At what biaxial strain in the (0001) plane does Zn2CdHgS4 (P3m1) have a mean nearest-neighbour distance of 2.4066 Å, within 0.0010 Å? Calculations with PBE in GPAW answer this. Calculations are available only at the following settings: -1.2, 0, +1.2 and +2.4 %.

The first run, at 0 %, gives 2.4151 Å.

So far the result is too high, and stretching a crystal usually moves its atoms apart. The search therefore moves to -1.2 %, which gives 2.4063 Å. The search is complete after two runs, since the result lies within the tolerance.